We ask at which pressure the volume per atom of Sb2PI (P3m1) reaches 25.326 Å³, within 0.200 Å³, and answer this with r2SCAN+D3(BJ) calculations in the unnamed code. Runs are available at 0, 1.5, 3, 4.5 and 6 GPa and at no other settings.

A first run at 3 GPa returns 26.570 Å³.

The value so far is too high. Since pressure lowers the volume per atom, the next run moved to 4.5 GPa, which gave 25.877 Å³.

Following a straight line through the two most recent runs, we expect the target around 5.7 GPa. At 6 GPa, the nearest available setting, we obtain 25.278 Å³.

This is close enough to 25.326 Å³ to satisfy the tolerance, and the search stops at this point.